The volume per atom of Cu2HgSiTeSeS2 (Cm) should come to 21.78 Å³, within 0.01 Å³. The question is which strain along [001] under uniaxial stress achieves this. Runs with PBEsol in the unnamed plane-wave code are used to find out. Settings are fixed in advance. They are 0, +1, +2 and +3 %, and runs are possible at these only.

The search starts at 0 %. The result is 21.60 Å³. So far the result is too low. Since stretching a crystal usually gives it more volume, the search moves to +2 %. That run gives 21.72 Å³. A straight line through the last two runs reaches the target at about +3.0 %. The nearest available setting is +3 %. It gives 21.78 Å³. This is within the tolerance. The search ends.